Finding a crystal of the required Debye temperature among crystals of four elements

Runs with SevenNet-l3i5 in SevenNet are made on 12 crystals of four elements, one candidate at a time, to find one with a Debye temperature of 436 K to within 10 K.

The mean atomic mass is available for all the candidates, as follows.

| candidate | mean atomic mass (u) |
|---|---|
| TaGeSnC (P3m1) | 96.08 |
| TaReSi2Pb2 (C2/m) | 139.62 |
| In3AgP2Te2 (P-4m2) | 96.18 |
| Cs4NbTlBr12 (R-3m) | 99.32 |
| Ti2Ni2SiGe (Pmn2_1) | 52.31 |
| LuScSi2O7 (C2) | 35.28 |
| AlGa5P3N3 (Cm) | 42.55 |
| LiLaTi2O6 (P4/mmm) | 33.76 |
| MnFe2Ni2Pd (Cm) | 65.07 |
| ZrV3Si2Ge2 (Pm) | 55.69 |
| Mg3ZnGe4O12 (C2) | 31.04 |
| Ag3Bi2SbS6 (P-3m1) | 87.97 |

Among crystals of four elements, a higher mean atomic mass has mostly gone with a lower Debye temperature in earlier results. The search uses this as a guide. The first candidate is Ag3Bi2SbS6, and its Debye temperature comes out as 179 K. Since that is too low, LuScSi2O7 is run next for its lower mean atomic mass (35.28 u). It gives 542 K. By a linear estimate the target sits at a mean atomic mass of about 50.67 u, so the next candidate is Ti2Ni2SiGe, with 52.31 u, the nearest of those left. Result: 431 K. This crystal meets the target of 436 K, so no further candidates need checking.